### Search for a target maximum zone-centre phonon frequency without LO shift among crystals of two elements

The maximum zone-centre phonon frequency without LO shift of 15 crystals of two elements is calculated one candidate after another with PBE+rVV10L in VASP 6.6.1, until one is within 10.00 cm⁻¹ of 214.48 cm⁻¹.

The mean atomic mass of each candidate is already known and is listed below.

| candidate | mean atomic mass (u) |
|---|---|
| La3Pb (Cu3Au type) | 156.0 |
| GaNi (CsCl type) | 64.2 |
| SiGe (zinc blende) | 50.4 |
| Al2Pt (antifluorite) | 83.0 |
| PbSe (rock salt) | 143.1 |
| Ag3Au (Cu3Au type) | 130.1 |
| Mg2Ge (antifluorite) | 40.4 |
| SnO (P4/nmm) | 67.4 |
| ZrSe2 (CdI2 type) | 83.1 |
| CoSi2 (fluorite) | 38.4 |
| Cu3Au (Cu3Au type) | 96.9 |
| TaAl (P4/mmm) | 104.0 |
| InN (rock salt) | 64.4 |
| LiRh (WC type) | 54.9 |
| AuPd3 (Cu3Au type) | 129.1 |

Among crystals of two elements, a higher mean atomic mass has mostly gone together with a lower maximum zone-centre phonon frequency without LO shift in earlier results, and the choice was made accordingly. The first calculation is for ZrSe2 and gives 242.72 cm⁻¹. The result is too high, so a crystal with a higher mean atomic mass is chosen next: Cu3Au, with 96.9 u. It gives 213.19 cm⁻¹. The result matches the target of 214.48 cm⁻¹, so this is the crystal sought. The search took two runs.